## Matching the volume per atom of WS3 (P-42_1m) to a goal through the pressure

We want to find the pressure at which WS3 (P-42_1m) has a volume per atom of 26.14 Å³, give or take 0.20 Å³. To find it, we run PBE+D3(BJ) calculations in VASP 6.6.1. The available settings are limited to 0, 0.5, 1 and 2 GPa.

The first calculation is done at 0 GPa. It comes out at 30.04 Å³. Our current value is too high, and pressure lowers the volume per atom. The search therefore moves to 1 GPa, which gives 27.74 Å³. From a straight line through the previous two runs, the estimate is about 1.70 GPa. The next run is at 2 GPa, as near to it as we can get, giving 26.21 Å³. The result is close enough to the target, so we are done after three runs.